The aim is to find the biaxial strain in the (001) plane at which Fe9Pd2Pt (P4/mmm) has a strain normal to the plane of 0.74 %, within 0.20 %. Each run is a MACE-MPA-0 calculation in MACE 0.3.16. Only the settings -1, -0.5, +0.5 and +1 % are available for runs.

The search begins at +1 %, which gives −1.83 %. The search moves to −0.5 %, because the value is too low and a crystal that is stretched in a plane usually gets thinner across it. At −0.5 % the result is 0.84 %. This is within the tolerance, and the search ends after two runs.